We want to find the thickness of a hydrogen-capped film with (110) faces at which Ge (diamond) has an electron affinity of 3.62 eV, to within 0.02 eV, using PBE in CP2K. The geometries were taken from an earlier relaxation with r2SCAN. Because runs can only be done at 6.1, 10.2, 14.3 and 18.3 Å, the question has to be settled at one of these settings.

Starting from 6.1 Å, the result is 3.36 eV. Since the extreme setting we began with gave a value that was too low, the search could only proceed in one direction. Running 10.2 Å next gave 3.61 eV. With that, the result sits within the tolerance of the target, and the search closes after two runs.